At which biaxial strain in the (0001) plane does the volume per atom of Ni4Si3Ge (R3) reach 12.05 Å³, within 0.01 Å³? We answer this with PBE calculations in GPAW. Our choice is restricted to -1, -0.5, 0, +0.5 and +1 %, because these are the only settings at which a run can be done.

The first run, at 0 %, gives 11.99 Å³.

The current value is too low, and since stretching a crystal usually gives it more volume, we choose +0.5 % for the next run. It yields 12.05 Å³. This is close enough to 12.05 Å³, so the search is complete after two runs.